Calculations with PET-OMAD-S+D3(BJ) in UPET 0.3.1 were used to find which of 9 crystals of space group Pm has a minimum optical phonon frequency of 66.3 cm⁻¹, within 4.0 cm⁻¹. We calculated one candidate at a time. The table below lists the bulk modulus of each candidate, taken from earlier calculations.

\begin{tabular}{lr}
\hline
candidate & bulk modulus (GPa) \\
\hline
Si7PbC8 & 201 \\
MgZn2CdSe4 & 58 \\
HfSi7C8 & 205 \\
ScAl3In4N8 & 160 \\
ScAlGa2N4 & 178 \\
MgZn2CdTe4 & 47 \\
MgZn2CdS4 & 70 \\
HfSi2GeO8 & 261 \\
MoTeSe & 68 \\
\hline
\end{tabular}

Among crystals of space group Pm, a higher bulk modulus mostly goes with a higher minimum optical phonon frequency, according to earlier results. We use this to guide the search.

For the first candidate, MgZn2CdTe4, the minimum optical phonon frequency came out as 28.0 cm⁻¹.

The value was too low. The next candidate, ScAl3In4N8, has a higher bulk modulus of 160 GPa, and it gave 65.4 cm⁻¹.

It is therefore the crystal that was looked for. The search required two runs.